Calculations with r2SCAN+rVV10 in VASP are used to locate the pressure at which the band gap of NaF (rock salt) equals 7.916 eV to within 0.040 eV. Runs are available only at 0, 3, 6 and 9 GPa.

We begin at 9 GPa and obtain 8.126 eV. A run at one limit of the range gave a value that is too high. The search can only move inward from there. Next comes 6 GPa, with a result of 7.920 eV. The result matches the target of 7.916 eV within the tolerance, so the search stops after two runs.